The mean nearest-neighbour distance of 10 crystals that contain tin is calculated one candidate after another with PET-MAD-S 1.6 in UPET, until one is within 0.0300 Å of 2.9372 Å. Each candidate is listed below with its known mean atomic mass.

| candidate | mean atomic mass (u) |
|---|---|
| Mg4CuAu3Sn4 (P-43m) | 102.2 |
| CoCuSn2 (P-3m1) | 90.0 |
| Ge3Sn3P6N2 (P-6) | 56.3 |
| Zn3SnTe4 (Pm-3m) | 103.2 |
| InCuSn2P4 (I-4) | 67.5 |
| Si2Sn3Pb3 (P3m1) | 129.2 |
| Be2SiSnSb4 (I-4) | 81.5 |
| GeSnSeS (P4/mmm) | 75.6 |
| Sn3N4 (P6_3/m) | 58.9 |
| ScAgSn (half-Heusler) | 90.5 |

The choice was guided by earlier results for crystals that contain tin, in which a higher mean atomic mass mostly comes with a larger mean nearest-neighbour distance.

For the first candidate, Ge3Sn3P6N2, the result is 2.1364 Å. Because the result is too low, Zn3SnTe4 is calculated next, as its mean atomic mass of 103.2 u is higher. It gives 2.9501 Å. This crystal is therefore the one that was looked for.